## Picking one of the crystals that contain copper by its density

Goal: find which of 9 crystals that contain copper has a density of 10.897 g/cm³, within 0.200 g/cm³. We calculate the density one candidate at a time with PET-OMAD-S in UPET. Known beforehand for all candidates, the mean atomic mass is:

| candidate | structure | mean atomic mass (u) |
|---|---|---|
| CuAgN | P6_3/mmc | 62 |
| Cu3TeC | Pmmm | 66 |
| TiCu | Amm2 | 56 |
| Al5Cu3Ag2 | Cm | 54 |
| CuAu3Sn2Sb2 | P2 | 142 |
| Al6CoCu2Ag | P3m1 | 46 |
| CdCu | P4mm | 88 |
| ScGaCu2O4 | P312 | 38 |
| BaCuTeF | P4/nmm | 87 |

Within crystals that contain copper, earlier results show that a higher mean atomic mass mostly means a higher density. The search relies on this rule for these crystals only.

Starting candidate Cu3TeC. Result: 7.395 g/cm³. That is too low, so we move to a crystal with a higher mean atomic mass: CdCu, at 88 u. It gives 9.456 g/cm³. Since the value is too low, we try CuAu3Sn2Sb2, which has a higher mean atomic mass (142 u). Result: 10.822 g/cm³. The result meets the target of 10.897 g/cm³, so this crystal is the answer.